Which biaxial strain in the (001) plane gives Ge3SnO8 (C2/m) the mean nearest-neighbour distance we want?

Using SevenNet-0 in SevenNet, I look for the biaxial strain in the (001) plane at which the mean nearest-neighbour distance of Ge3SnO8 (C2/m) equals 1.919 Å, within 0.001 Å. For this exercise, runs are possible at -1, -0.5, 0, +0.5 and +1 % only.

My first run, at 0 %, gives 1.924 Å.

The current result is too high. I use the fact that stretching a crystal usually moves its atoms apart to choose the side, and run -1 %. The result is 1.914 Å.

A straight line through the last two runs reaches the target at about -0.50 %. The nearest setting available is -0.5 %, and it gives 1.919 Å.

That is close enough to 1.919 Å, and the search ends.

The following table gathers the runs described above, listed in the order I ran them.

\begin{tabular}{lr}
\hline
strain (\%) & mean nearest-neighbour distance (Å) \\
\hline
0 & 1.924 \\
-1 & 1.914 \\
-0.5 & 1.919 \\
\hline
\end{tabular}